We set out to find which biaxial strain in the (001) plane gives RbZn4As3 (P4/mmm) a volume per atom of 23.282 Å³, within 0.030 Å³, by calculating with PET-OMat-S in UPET 0.3.1. The calculations can only be run at a fixed set of settings, however: -1.5, -0.75, 0, +0.75 and +1.5 %.

The first run, at +0.75 %, gives 23.690 Å³. Because stretching a crystal usually gives it more volume, a value that is too high points towards 0 %. Running that setting yields 23.482 Å³. The linear estimate from the two latest runs is about -0.72 %. Running at -0.75 %, the nearest possible setting, gives 23.293 Å³. The result is within the tolerance, so the search finishes after three runs.